Selection by density from crystals of two elements

This section searches 12 crystals of two elements for a density of 7.26 g/cm³ ± 0.20 g/cm³. Calculations use PET-OMAD-S+D3(BJ) in UPET, one candidate at a time.

Mean atomic mass of the candidates, known in advance:

| candidate | mean atomic mass (u) |
|---|---|
| Rh2O3 (R-3c) | 50.76 |
| PbF4 (C2/c) | 56.64 |
| TiO2 (Fd-3m) | 26.62 |
| CdCl2 (fluorite) | 61.10 |
| GaAs (wurtzite) | 72.32 |
| BaCl2 (fluorite) | 69.41 |
| GaN (rock salt) | 41.87 |
| MgS (P4_2/mnm) | 28.18 |
| WO2 (P6_3/mmc) | 71.95 |
| V2O5 (P2_1/m) | 25.98 |
| SiO2 (C2/c) | 20.03 |
| CdSb (Pbca) | 117.09 |

For crystals of two elements, earlier results indicate that the density is mostly higher where the mean atomic mass is higher. Candidates are selected accordingly.

MgS is calculated first. Result: 2.06 g/cm³. The value is too low. GaAs, whose mean atomic mass is higher at 72.32 u, is calculated next and gives 5.46 g/cm³. The result falls short of the target. The next choice, CdSb, has a higher mean atomic mass of 117.09 u and gives 7.21 g/cm³. Search complete: this crystal meets 7.26 g/cm³.